Using PBEsol in GPAW, the mean nearest-neighbour distance of ZrGeSb (P4/nmm) is calculated at several values of the thickness of a film with (101) faces until it comes to 2.7853 Å, within 0.0030 Å. The calculations are limited to 3.5, 6.9, 10.4 and 13.8 Å, and no other settings are possible.

Starting at 13.8 Å, the value comes out as 2.7928 Å. Next run: 6.9 Å, which gives 2.7721 Å. It was chosen because the first run used a setting at one end of the range and gave too high a value, so all remaining candidates lie on one side. Since the results at 6.9 Å and 13.8 Å bracket the target, we try 10.4 Å, which lies in between, and get 2.7854 Å. That is close enough to the target 2.7853 Å, and the search ends after three runs.